The goal is a band gap of 6.24 eV for LiF (rock salt), within 0.10 eV. The setting varied is the share of Li replaced by Na. Calculations use PBEsol in VASP 6.6.1. Runs are possible only at the following settings: 0, 25, 75 and 100 %.

Run one uses 0 %. It yields 9.06 eV.

An extreme setting was used first. Its result is too high. This leaves the settings on one side only. The workflow selects 25 % from them and obtains 7.76 eV.

The linear estimate through the two latest points is 54 %. Rounded to an available setting, this is 75 %. The calculation there gives 6.53 eV.

The direction was right, but the step was too small. A run at 100 %, further along, follows. The result is 6.18 eV.

This meets the tolerance. The workflow ends the search.